Using HSEsol in VASP, we calculate the band gap of 13 crystals that contain sulfur, one at a time, until we find one at 2.8 eV within 0.2 eV. Before these calculations, all structures were relaxed with PBEsol.

For every candidate, the mean atomic mass is known in advance and listed below.

```json
[
  {"candidate": "Ba2SO (P4/mmm)", "mean atomic mass (u)": 81},
  {"candidate": "Zn3CdSeS3 (P3m1)", "mean atomic mass (u)": 60},
  {"candidate": "TiSn3TeSe3S4 (R3m)", "mean atomic mass (u)": 75},
  {"candidate": "Mg2CrSO8 (Amm2)", "mean atomic mass (u)": 22},
  {"candidate": "Cu2ZnSnS4 (I-42m)", "mean atomic mass (u)": 55},
  {"candidate": "Cd8Se5S3 (P2/m)", "mean atomic mass (u)": 87},
  {"candidate": "MgPbS2 (P4/mmm)", "mean atomic mass (u)": 74},
  {"candidate": "CdPb3S4 (R-3m)", "mean atomic mass (u)": 108},
  {"candidate": "Na2SO4 (Cmcm)", "mean atomic mass (u)": 20},
  {"candidate": "Zr2HfTiS8 (Amm2)", "mean atomic mass (u)": 55},
  {"candidate": "SnSO (P2_13)", "mean atomic mass (u)": 56},
  {"candidate": "PbSnS2 (P4/mmm)", "mean atomic mass (u)": 98},
  {"candidate": "BeHgS2 (P-4m2)", "mean atomic mass (u)": 68}
]
```

Earlier results show that, for crystals that contain sulfur, the band gap is mostly smaller where the mean atomic mass is higher. This is the rule we use to pick candidates.

The first candidate is CdPb3S4, and its band gap comes out at 1.0 eV. Too low. The next candidate should have a lower mean atomic mass, so we pick Ba2SO, with 81 u, and get 2.7 eV. This is the crystal that meets the target, found after two runs.